Finding the biaxial strain in the (0001) plane that gives Ga3In4As7 (R3m) a chosen mean nearest-neighbour distance

Using PBEsol in the unnamed plane-wave code, I searched for the biaxial strain in the (0001) plane at which Ga3In4As7 (R3m) has a mean nearest-neighbour distance of 2.5070 Å, with a tolerance of 0.0010 Å. In practice, runs were possible at the following settings and no others: -3, -2, -1 and 0 %.

A first run was made at 0 %, and the result is 2.5237 Å. It is known that stretching a crystal usually moves its atoms apart. As the result up to this point was too high, this pointed towards −1 %, which gave 2.5152 Å. A linear estimate from the last two runs puts the target at roughly −2.0 %, so the next run was at −2 %, the closest setting available. It gives 2.5067 Å. With 2.5067 Å at −2 %, the target is met, and three runs were needed altogether.